# Screening of crystals of space group P-6 for Young's modulus

The task is to identify which of 14 crystals of space group P-6 has a Young's modulus of 35 GPa, within 7 GPa. The Young's modulus is calculated for one candidate at a time with SevenNet-0 in SevenNet 0.13.0.

For each candidate, the volume per atom is already known from previous calculations and is listed below.

\begin{tabular}{lr}
\hline
candidate & volume per atom (Å³) \\
\hline
Co3W3Si2Ge & 13.08 \\
Hf3TaW2N6 & 11.68 \\
TaNbN2 & 11.70 \\
Ti3Co3SiGe2 & 13.55 \\
Ba2MgS3 & 38.89 \\
Ta5NbC6 & 12.17 \\
NaMgPt4 & 16.11 \\
Ti3Pt3Si2Ge & 15.50 \\
TiTaVN3 & 10.77 \\
HfTaVN3 & 11.35 \\
Pd6Si2Ge & 14.92 \\
Ta4NbVN6 & 11.37 \\
Ta2NbN3 & 11.65 \\
Hf3Fe3GePb2 & 18.02 \\
\hline
\end{tabular}

Previous results for crystals of space group P-6 suggest that a larger volume per atom is mostly accompanied by a lower Young's modulus. The next candidate is chosen on this basis.

The search begins with NaMgPt4. Its Young's modulus is calculated as 85 GPa.

Since the result exceeds the target, the next candidate should have a larger volume per atom. This is Hf3Fe3GePb2 (18.02 Å³), which gives 36 GPa.

This crystal meets the target of 35 GPa within the tolerance and is the one sought.